# Finding the share of B replaced by Al at which B2AsP (P-4m2) reaches a target lattice parameter c

The question is at which share of B replaced by Al the lattice parameter c of B2AsP (P-4m2) reaches 4.885 Å, within 0.050 Å. We answer it with PBEsol calculations in the unnamed code. Only 0, 25, 75 and 100 % are possible settings for a run here.

The first run, at 100 %, gives 5.572 Å. The first run used an end of the available range and gave a value above the target. Only settings on one side remain, so 75 % is run next. It gives 5.310 Å. Drawing a line through the last two points puts the target near 34 %. We take 25 %, the closest option, and get 4.867 Å. The result matches 4.885 Å within the tolerance, which ends the search after three runs.